**Finding the share of Cd replaced by Hg that gives CdNi2Pb (P-6m2) a chosen lattice parameter a**

The aim is to set the share of Cd replaced by Hg so that CdNi2Pb (P-6m2) reaches a lattice parameter a of 5.3037 Å, to within 0.0006 Å. Calculations with PBE in SIESTA 5.4.2 are used for this. Bear in mind that the runs are limited to 0, 33.3, 66.7 and 100 %.

Run one, at 66.7 %, returns 5.3106 Å. That is too high. A second point is needed to see the trend. At 100 % the value is 5.3166 Å. On a straight line through the last two results, the target lies at about 28 %. At 33.3 %, the nearest available setting, we get 5.3068 Å. From the last two runs, a linear estimate gives roughly 12 %. The closest setting we can use is 0 %. There the value is 5.3036 Å. That is close enough to 5.3037 Å. The search stops after four runs.